This entry tracks a search over biaxial strain in the (0001) plane for K3NaTe2O6 (P-3). The target is a volume per atom of 17.639 Å³ within 0.050 Å³, and each run uses PBEsol in GPAW 26.7.0. Of all possible settings, only -3.6, -2.4, -1.2 and 0 % can be used in a run.

The search starts at 0 %, which gives 18.012 Å³. With the value too high and the fact that stretching a crystal usually gives it more volume, -2.4 % is the next setting to run. It yields 17.284 Å³. From the last two runs, a linear estimate gives roughly -1.2 %. The closest setting that can be run is -1.2 %, and it yields 17.640 Å³. This meets the tolerance. Search finished.